Calculations with PBE+D3(BJ) in VASP 6.6.1 are used to find, among 9 crystals that contain bromine, a crystal with a minimum direct gap of 2.935 eV, within 0.100 eV. The candidates are treated one at a time. Structural relaxation had been carried out beforehand with PBEsol, and the resulting structures were used without further change. The table below gives the mean atomic mass of the candidates, known before the search begins.

```
candidate      structure  mean atomic mass (u)
InAgPBr       I2_12_12_1                  83.4
CsKBr2             P-3m1                  83.0
RbGeI2Br              Cm                  98.4
Cu5BrCl4          I4/mmm                  53.9
CdBiBrO2          P2_1/m                  86.7
Na5BrCl4            R-3m                  33.7
Mg2BrCl3           P-6m2                  39.1
Cs2Pb2Br3Cl3       P-4m2                 102.6
Na5BrCl4          I4/mmm                  33.7
```

Earlier results for crystals that contain bromine show that those with a higher mean atomic mass mostly have a smaller minimum direct gap. This tendency guides the choice of candidates here. The search begins with Na5BrCl4 (R-3m), for which the calculation gives 4.292 eV. Since the result exceeds the target, the next candidate is chosen with a higher mean atomic mass. This is Cu5BrCl4, with a mean atomic mass of 53.9 u, and its calculation yields 1.441 eV. A linear estimate from the last two results puts the target near a mean atomic mass of 43.3 u. The closest remaining candidate is Mg2BrCl3 (39.1 u), which yields 2.944 eV. The deviation from the target lies within the tolerance. This crystal is accordingly the one sought, found after three runs.